### Screening crystals that contain tin for a target transverse speed of sound

Among 14 crystals that contain tin, a crystal with a transverse speed of sound of 5.625 km/s, within 0.200 km/s, is sought. The candidates are calculated individually with PET-OMat-S in UPET. Earlier calculations provide the mean nearest-neighbour distance for every candidate, as given in the following table.

<table>
<tr><th>candidate</th><th>mean nearest-neighbour distance (Å)</th></tr>
<tr><td>MgCu2SnTe4 (I-4)</td><td>2.655</td></tr>
<tr><td>GaPt9Sn2 (P-3m1)</td><td>2.811</td></tr>
<tr><td>Si5Sn (P3m1)</td><td>2.399</td></tr>
<tr><td>V12Si2GeSn (Fm-3)</td><td>2.396</td></tr>
<tr><td>Si3SnC4 (P-43m)</td><td>1.951</td></tr>
<tr><td>LiMgPtSn (F-43m)</td><td>2.808</td></tr>
<tr><td>CdSnSb2 (R3m)</td><td>2.844</td></tr>
<tr><td>AuSn (NiAs type)</td><td>2.858</td></tr>
<tr><td>Pd4Ge2SnPb (Pm)</td><td>2.619</td></tr>
<tr><td>Ag2SnPbS4 (C2/m)</td><td>2.716</td></tr>
<tr><td>Si5GeSnC5 (P3)</td><td>1.973</td></tr>
<tr><td>Fe2CoSn (F-43m)</td><td>2.586</td></tr>
<tr><td>CuAu3Sn4 (P-3m1)</td><td>2.761</td></tr>
<tr><td>Si4GeSn2C5 (Cm)</td><td>1.984</td></tr>
</table>

The selection is guided by a trend seen in earlier results for crystals that contain tin: those with a larger mean nearest-neighbour distance tend to have a lower transverse speed of sound.

Calculation begins with Ag2SnPbS4, which gives 1.627 km/s.

Being too low, the last result points to a smaller mean nearest-neighbour distance. Si3SnC4, with 1.951 Å, is calculated next and gives 5.817 km/s.

Since the value is sufficiently close to the target of 5.625 km/s, this is the crystal that was being looked for. The search required two runs.